The aim here is to find the biaxial strain in the (001) plane at which the volume per atom of TiNb2Mo5 (Cm) reaches 16.211 Å³, within 0.020 Å³. This is done with calculations using MACE-MPA-0 in MACE. Only a fixed set of settings is available for the runs, namely -2.4, -1.6, -0.8 and 0 %.

At 0 %, the first calculation gives 16.326 Å³. The current result is too high. From physics it is known that stretching a crystal usually gives it more volume. Following this, the next run used -1.6 % and gave 16.076 Å³. A linear estimate from the last two runs gives about -0.74 %. The next run is therefore made at -0.8 %, the nearest available setting, and gives 16.200 Å³. This is within the tolerance of the target, so the search ends here.

All of these runs are collected in the following table, in the order they were carried out.

<table>
<tr><th>strain (%)</th><th>volume per atom (Å³)</th></tr>
<tr><td>0</td><td>16.326</td></tr>
<tr><td>-1.6</td><td>16.076</td></tr>
<tr><td>-0.8</td><td>16.200</td></tr>
</table>